### On the density of crystals of space group R-3m that contain sulfur and the choice of a crystal with a set value

The question is which of 11 crystals of space group R-3m that contain sulfur has a density of 7.1 g/cm³, within 0.1 g/cm³. The density is calculated with MACE-MPA-0 in MACE 0.3.16, one candidate at a time. The table below gives the known mean atomic mass of every candidate.

| candidate | mean atomic mass (u) |
|---|---|
| Hg2TeS | 140 |
| NaPt2S3 | 85 |
| Zn2SeS | 60 |
| KInS2 | 55 |
| ZnSn3S4 | 69 |
| CdSn3S4 | 75 |
| MoSn3S8 | 59 |
| Cd2SeS | 84 |
| BePbS2 | 70 |
| TlBiS2 | 119 |
| HgSn3S4 | 86 |

In earlier results for crystals of space group R-3m that contain sulfur, the mean atomic mass and the density mostly rise together, and this relation guided which candidate came next.

The search begins with Hg2TeS, which gives 9.0 g/cm³.

The result lies above the target, and the search moves to a lower mean atomic mass. For TlBiS2 (119 u) the calculation yields 7.1 g/cm³.

Its result meets the target of 7.1 g/cm³ within the tolerance, which identifies it as the crystal sought.